## Choosing among crystals that contain arsenic by their shear moduli

We search 13 crystals that contain arsenic for a shear modulus of 30 GPa, allowing 3 GPa. The candidates are calculated one after another with PET-MAD-S 1.6, using UPET.

We begin from earlier calculations, which give the following volume per atom for the candidates.

```
candidate     structure  volume per atom (Å³)
PdPtSbAs           P3m1                 19.31
Ga2InSbAs2         Imm2                 26.48
Nb4As3P              C2                 17.16
Ga8Sb3As2P3        P3m1                 24.01
Al12Sb3As8P          Cm                 24.24
LuMgCuAs2          P3m1                 19.85
In3Sb2As           Imm2                 32.63
ZnSiSbAs     I2_12_12_1                 24.43
Nb4AsP3              Cc                 16.38
Al8Sb4AsP3        I-4m2                 25.07
Al2Ga2B3As7       I-4m2                 18.66
Al7Ga2As6P3          Cm                 22.06
GaIn2As3           P3m1                 26.59
```

In crystals that contain arsenic, as earlier results show, the shear modulus is mostly lower where the volume per atom is larger. This points to which candidate to take.

First, Al2Ga2B3As7 is calculated. The result is 62 GPa. Too high. A larger volume per atom should help, so the next candidate is Al8Sb4AsP3, with a volume per atom of 25.07 Å³. It gives 35 GPa. A straight line through the last two results puts the target at a volume per atom of about 26.26 Å³. Among the remaining candidates, Ga2InSbAs2 comes nearest, with 26.48 Å³, and gives 31 GPa. This crystal meets the target of 30 GPa within the tolerance, so it is the one we wanted.